### A crystal with a prescribed minimum optical phonon frequency from among crystals of space group P3m1

Among 14 crystals of space group P3m1, I looked for one with a minimum optical phonon frequency of 162 cm⁻¹ within 6 cm⁻¹, calculating the minimum optical phonon frequency with LDA in SIESTA for one candidate at a time.

From earlier calculations, I compiled the volume per atom of all candidates, as listed below.

```
candidate	volume per atom (Å³)
ZnSiN2	10.2
MgPbSeS	29.9
ZnGeN2	11.3
GaBN2	8.4
SnSeS	23.3
Zn2AsBr	24.1
Zn4TeSe2S	22.7
HfSeS	21.9
Si3Ge	20.4
GaBPN	11.6
Si5Sn	21.9
CdHgSeS	26.2
Co2RhRu	11.8
Mg2BrCl3	21.9
```

Earlier results for crystals of space group P3m1 show that those with a larger volume per atom mostly have a lower minimum optical phonon frequency. I used this trend to guide the choice of candidates. The first candidate was ZnGeN2, for which I obtained a minimum optical phonon frequency of 120 cm⁻¹. The value falls short of the target. I therefore chose a candidate with a smaller volume per atom, namely GaBN2 (8.4 Å³), and obtained 266 cm⁻¹. A linear estimate from the last two results places the target near a volume per atom of 10.5 Å³. The nearest remaining candidate is ZnSiN2, with 10.2 Å³, which gave 162 cm⁻¹. The crystal thus meets the criterion, and the search was complete after three runs.